## ZnGeN2 (Pna2_1): biaxial strain in the (001) plane required for a given effective hole mass

Calculations with PBE+D3 in CP2K 2026.2 are used to find the biaxial strain in the (001) plane at which the effective hole mass of ZnGeN2 (Pna2_1) equals 0.470 mₑ to within 0.004 mₑ. Runs can only be made at the following settings: -2, -1, 0, +1 and +2 %.

Starting at +2 %, the result is 0.396 mₑ. With 0 %, the next run gives 0.455 mₑ. This follows from the first run, which used the outermost setting and returned a value that was too low, so only one side of the range was left to search.

Not far enough yet. At -1 %, further along, the value is 0.468 mₑ. This agrees with the target within tolerance, which ends the search.